Target: a volume per atom of 12.081 Å³ within 0.700 Å³. Candidates: 10 crystals of three elements. Calculations: MACE-MPA-0, MACE 0.3.16, one at a time. Candidates and their known mean atomic mass:

```
candidate  structure  mean atomic mass (u)
GeSnSb2          R3m                108.72
MnFeB2        P2_1/m                 33.10
Li2AuP      P6_3/mmc                 60.46
ZnIn2Se4        Aem2                 87.27
Mg2SiO4        P-3m1                 20.10
Sc5InN6         C2/m                 35.30
ZrSnTe        P4/nmm                112.51
Sr3SnO         Pm-3m                 79.51
Al2CoNi         P2/m                 42.90
ScHf3Al12       P4mm                 56.51
```

In earlier results for crystals of three elements, the volume per atom is mostly larger where the mean atomic mass is higher. This is used to select among the candidates.

For Sr3SnO, the first candidate, the volume per atom is 27.488 Å³.

Above the target, so the choice moves to a lower mean atomic mass. Mg2SiO4 (20.10 u) gives 10.822 Å³.

Linear estimate from the last two results: mean atomic mass about 24.59 u. Closest remaining candidate: MnFeB2, at 33.10 u. Result: 7.801 Å³.

The result for MnFeB2 moved away from the target, against the rule of thumb. So mean atomic mass is not all that counts. The search continues. Since the last result is too low, the next candidate has a higher mean atomic mass: Al2CoNi, at 42.90 u, giving 12.295 Å³.

This crystal is the one sought, and the search ends.